Which of 9 crystals that contain cobalt has a minimum optical phonon frequency of 35 cm⁻¹, within 8 cm⁻¹? The candidates were calculated one at a time with PBEsol in SIESTA to answer this.

For each candidate, the bulk modulus is already known from previous calculations and is shown below.

| candidate | structure | bulk modulus (GPa) |
|---|---|---|
| HfCoSi | half-Heusler | 170.53 |
| TiInFeCo | F-43m | 197.25 |
| CdCoF4 | Cmmm | 97.73 |
| CoSi2 | fluorite | 187.92 |
| CoPdSeO | R3m | 142.83 |
| TiAlCoCu | P4mm | 164.23 |
| Zr2CoCu | Pm | 147.65 |
| ZnCoSeO | P3m1 | 85.84 |
| TiAlCoPt | P4mm | 202.83 |

The choice of candidates was guided by a trend seen earlier for crystals that contain cobalt: where the bulk modulus is higher, the minimum optical phonon frequency is mostly higher as well. Starting with HfCoSi, the calculation yields 198 cm⁻¹. To bring the value down, the search moves to a lower bulk modulus and takes CdCoF4 (97.73 GPa), which gives 32 cm⁻¹. This crystal meets the target within the tolerance and ends the search.